# Search among crystals that contain indium for a crystal with a given effective electron mass

Using VASP with PBE+D3(BJ), I determine which of 10 crystals that contain indium has an effective electron mass of 0.18 mₑ, to within 0.01 mₑ, by calculating one candidate after another. Before starting, I collect the known minimum direct gap of each candidate from earlier calculations in a table.

| candidate | minimum direct gap (eV) |
|---|---|
| In2SeS (P-3m1) | 0.57 |
| Ga7InSe4S4 (Cm) | 1.07 |
| GaInSe2 (P6_3mc) | 0.40 |
| InBiSe3 (P2_1/m) | 0.47 |
| InB7N8 (Amm2) | 0.74 |
| GaIn3Se4 (P2_1/m) | 0.39 |
| Ga5InS6 (Cm) | 1.41 |
| Ga6In6TeSe9S2 (P31m) | 0.55 |
| InAuBr4 (C2/m) | 0.55 |
| GaInSe2 (R3m) | 0.33 |

I guide the choice by a trend seen in earlier results for crystals that contain indium: those with a larger minimum direct gap mostly have a larger effective electron mass.

I start with Ga7InSe4S4. Its effective electron mass comes out as 0.15 mₑ.

The value is below the target. I move to Ga5InS6, whose minimum direct gap is larger (1.41 eV), and obtain 0.19 mₑ.

That matches the target of 0.18 mₑ within the tolerance, and I stop after two runs.